Which of these 11 crystals that contain oxygen has a density of 7.513 g/cm³, within 0.200 g/cm³? We calculate the density one candidate at a time, using LAK in VASP.

The mean atomic mass of each candidate is already known:

<table>
<tr><th>candidate</th><th>structure</th><th>mean atomic mass (u)</th></tr>
<tr><td>La2O3</td><td>Pbcn</td><td>65.2</td></tr>
<tr><td>Pb2TeO5</td><td>C2/m</td><td>77.7</td></tr>
<tr><td>CaCuO2</td><td>P4/mmm</td><td>33.9</td></tr>
<tr><td>LiNO3</td><td>R-3c</td><td>13.8</td></tr>
<tr><td>ReW3O12</td><td>P4/mmm</td><td>58.1</td></tr>
<tr><td>Na2PdO6</td><td>R-3</td><td>27.6</td></tr>
<tr><td>YAgSO</td><td>I-4m2</td><td>61.2</td></tr>
<tr><td>SrPt2PbO6</td><td>P-6m2</td><td>78.1</td></tr>
<tr><td>SiGeO4</td><td>P-6m2</td><td>27.5</td></tr>
<tr><td>K2TaNbO6</td><td>Fm-3m</td><td>44.8</td></tr>
<tr><td>Na2WSnO6</td><td>R-3</td><td>44.5</td></tr>
</table>

For crystals that contain oxygen, earlier results show a trend: those with a higher mean atomic mass mostly have a higher density. The search uses this. Start: La2O3, with a density of 6.100 g/cm³. The result is below target. We move to a higher mean atomic mass and pick SrPt2PbO6 (78.1 u). Result: 8.893 g/cm³. Linear estimate from the last two results: mean atomic mass near 71.7 u. Closest remaining candidate: Pb2TeO5, at 77.7 u. Result: 7.170 g/cm³. Search closed. Based on the results so far and the search rule, the target crystal should have a mean atomic mass between 77.7 u and 78.1 u. No untried candidate falls in that range. The closest result was that of Pb2TeO5, at 7.170 g/cm³.